### Data for crystals with the spinel structure: locating a given band gap

Which of 17 crystals with the spinel structure has a band gap of 1.93 eV, within 0.10 eV? To answer this, the band gap is calculated for one candidate at a time with SCAN in VASP.

The table below gives the volume per atom of each candidate, taken from earlier calculations.

| candidate | volume per atom (Å³) |
|---|---|
| MgAl2O4 | 9.37 |
| Sc2CdS4 | 22.26 |
| CaCo2S4 | 18.45 |
| MgTi2O4 | 10.75 |
| Si2GeN4 | 8.74 |
| MgIn2O4 | 12.73 |
| Al2CdS4 | 19.37 |
| Y2CdS4 | 25.27 |
| MgCo2S4 | 16.53 |
| Ga2CdS4 | 20.07 |
| MgGa2O4 | 10.34 |
| Al2CdTe4 | 29.15 |
| MgCr2O4 | 10.38 |
| In2CdS4 | 23.13 |
| ZrSi2N4 | 9.97 |
| Al2CdSe4 | 22.76 |
| MgSc2O4 | 11.94 |

For crystals with the spinel structure, previous results indicate that the volume per atom and the band gap tend to move in opposite directions, a larger volume per atom mostly accompanying a smaller band gap. The next candidate is chosen with this in mind. For In2CdS4, the first candidate, the band gap comes out at 1.72 eV. This is too low, so the next candidate has a smaller volume per atom: Sc2CdS4, with 22.26 Å³. It gives 1.34 eV. With Sc2CdS4 the result moves the wrong way, so the volume per atom is only a rough guide. The search continues from here. Since the result falls short of the target, Al2CdS4 is chosen next for its smaller volume per atom of 19.37 Å³. Its value is 3.01 eV. A linear estimate from the last two results places the target at a volume per atom of about 21.24 Å³. The nearest remaining candidate is Ga2CdS4, at 20.07 Å³, which yields 1.92 eV. The search therefore ends here, after four runs, with this crystal as the answer.